The aim is to find the strain along the line at right angles to a shortest lattice vector under uniaxial stress at which PtSe2 (single layer) has an electron affinity of 4.224 eV, to within 0.006 eV. The runs use HSE06@PBE in GPAW. These calculations start from structures that had already been relaxed with PBEsol. Only the settings 0, +1, +2 and +4 % are available, so the search is limited to these values.

The search opens with a run at 0 %, which gives 4.166 eV. The value from the first run, made at the extreme setting, is too low. With only one direction left, we take +1 % next. The result is 4.193 eV. A straight line through the last two runs reaches the target at about +2.1 %. The nearest available setting is +2 %, which gives 4.221 eV. This is within the tolerance, so the search ends here.